# A search among point defects in crystals that contain indium for a prescribed maximum gap near the Fermi level

Among 8 point defects in crystals that contain indium, one with a maximum gap near the Fermi level within 0.040 eV of 0.743 eV is sought. Calculations are performed with r2SCAN in VASP 6.6.1 for a single candidate at a time.

The candidates and their distance to the site's neighbours, as known from earlier calculations, are given in the table below.

| candidate | crystal structure | defect | mean distance to neighbours (Å) |
|---|---|---|---|
| GaInO3 | P6_3/mmc | 16.7% Ge | 1.883 |
| Sc5In2N7 | C2/m | Hf-doped, cell of 28 atoms | 2.218 |
| In2O3 | R-3c | 8.33% N | 2.243 |
| YScInN3 | I4mm | Si-doped, cell of 30 atoms | 2.604 |
| InAgS2 | I-42d | 12.5% Zn | 2.388 |
| AlIn2SbAs2 | Imm2 | 25% Te | 2.856 |
| AlInSbAs | R3m | Ga-doped, cell of 28 atoms | 2.603 |
| Na3In2CoO6 | C2/m | 16.7% N | 1.822 |

Earlier results for point defects in crystals that contain indium show that those with a larger distance to the site's neighbours mostly have a smaller maximum gap near the Fermi level. This guides the choice of candidates.

The search begins with AlIn2SbAs2 with 25% Te, which gives 0.311 eV. Since the result is too low, the search moves to a smaller distance to the site's neighbours. The candidate Ga-doped AlInSbAs, whose distance to the site's neighbours is 2.603 Å, gives 0.377 eV. This is too low, so a crystal with a smaller distance to the site's neighbours is taken next. The choice is InAgS2 with 12.5% Zn, with a distance to the site's neighbours of 2.388 Å, and it gives 0.733 eV. This crystal therefore meets the target of 0.743 eV, and the search concludes after three runs.